### Finding the pressure that gives ScNbO4 (P-4m2) the desired lattice parameter c

At which pressure does the lattice parameter c of ScNbO4 (P-4m2) come to 5.1549 Å, within 0.0100 Å? The question was answered with PBEsol calculations carried out in GPAW 26.7.0. Runs are available at 0, 5, 10 and 20 GPa and at no other settings, which means the setting in question can only be one of these.

A first calculation at 20 GPa yields 4.9366 Å.

It is known that pressure usually shortens the lattice parameters. With the current value too low, this pointed the search toward 5 GPa, and the run there gave 5.0839 Å.

From a straight line through the last two runs, the target should be reached at about -2.2 GPa. The next run is therefore made at 0 GPa, the nearest setting available, and gives 5.1511 Å.

The result is within the tolerance of the target, which concludes the search.

The table below lists every run described above, in the order in which it was carried out.

```
pressure (GPa)   c (Å)
20              4.9366
5               5.0839
0               5.1511
```